At which biaxial strain in the (10-10) plane does ZnHgS2 (P3m1) attain a mean nearest-neighbour distance of 2.3897 Å, to within 0.0007 Å? This was determined from Stillinger-Weber calculations performed with LAMMPS. Calculations are available only at the following settings: -1, -0.5, 0, +0.5 and +1 %.

The search started at 0 % with a result of 2.3874 Å. It is known that stretching a crystal usually moves its atoms apart. As the value so far was too low, the search moved to +1 %, where the result was 2.3933 Å. The straight line through the last two points meets the target at roughly +0.39 %. We therefore ran +0.5 %, the nearest available setting, and obtained 2.3901 Å. With the target of 2.3897 Å reproduced within the tolerance, the search is complete.